We have 11 films with (0001) faces and want one whose ionisation energy is 8.32 eV, plus or minus 0.10 eV. One candidate at a time, we calculate it with PBE+D3(BJ) in VASP. Before these calculations, the crystal structures had already been relaxed with PBEsol. The table below lists the band gap for every candidate, taken from earlier calculations.

<table>
<tr><th>candidate</th><th>crystal structure</th><th>film</th><th>band gap (eV)</th></tr>
<tr><td>Bi2O3(0001)</td><td>R-3c</td><td>9.2 Å</td><td>2.05</td></tr>
<tr><td>GeO2(0001)</td><td>P3_221</td><td>5.7 Å</td><td>1.90</td></tr>
<tr><td>SnO2(0001)</td><td>P3_221</td><td>10.4 Å</td><td>1.78</td></tr>
<tr><td>Si15P2N18(0001)</td><td>–</td><td>7 Å, P at the surface</td><td>1.48</td></tr>
<tr><td>Si15Sb2N18(0001)</td><td>–</td><td>7 Å, Sb at the surface</td><td>1.47</td></tr>
<tr><td>Si3N4(0001)</td><td>P6_3/m</td><td>7.3 Å</td><td>1.88</td></tr>
<tr><td>CO2(0001)</td><td>P3_121</td><td>6.1 Å</td><td>5.11</td></tr>
<tr><td>Si15As2N18(0001)</td><td>–</td><td>7 Å, As at the surface</td><td>1.15</td></tr>
<tr><td>MgSnO3(0001)</td><td>R-3</td><td>4.7 Å</td><td>3.13</td></tr>
<tr><td>Al2O3(0001)</td><td>R-3c</td><td>8.7 Å</td><td>4.82</td></tr>
<tr><td>Sn3N4(0001)</td><td>P6_3/m</td><td>3.4 Å</td><td>1.24</td></tr>
</table>

Among films with (0001) faces, a larger band gap has mostly gone with a higher ionisation energy in earlier results, so we can use the band gap as a guide. Let's begin with Si3N4(0001). Its ionisation energy is 5.78 eV. Since that's too low, we look for a larger band gap. For Al2O3(0001) the band gap is 4.82 eV, and the result is 6.66 eV. Too low. We go to a larger band gap and take CO2(0001), whose band gap is 5.11 eV. That gives 9.20 eV. So where does that leave us? Going by the results so far and the rule we used to steer the search, the crystal we want should have a band gap somewhere between 4.82 eV and 5.11 eV. None of the candidates we haven't tried yet falls in that window. The closest we got was CO2(0001), at 9.20 eV, so after three runs this is where the search ends without a match.